The mean nearest-neighbour distance of YScIn2N4 (Pmm2) is to be brought to 2.338 Å, with a tolerance of 0.001 Å, by varying the strain along [100] under uniaxial stress. All values are obtained from optB88-vdW calculations in SIESTA. It is assumed that runs are possible at -0.8, 0, +0.8 and +1.6 % and at no other settings.

A starting value of 2.324 Å is obtained at 0 %. It is known that stretching a crystal usually moves its atoms apart. With the current value too low, the setting is therefore moved to +0.8 %, and 2.331 Å is obtained. If the last two points are joined by a straight line, the target is met at roughly +1.60 %. At +1.6 %, the nearest setting that can be used, the result is 2.338 Å. The result agrees with the target within the tolerance, so the search is stopped after three runs.

In the table that follows, the runs are reproduced in the sequence in which they were carried out.

```
strain (%)  mean nearest-neighbour distance (Å)
0                                         2.324
0.8                                       2.331
1.6                                       2.338
```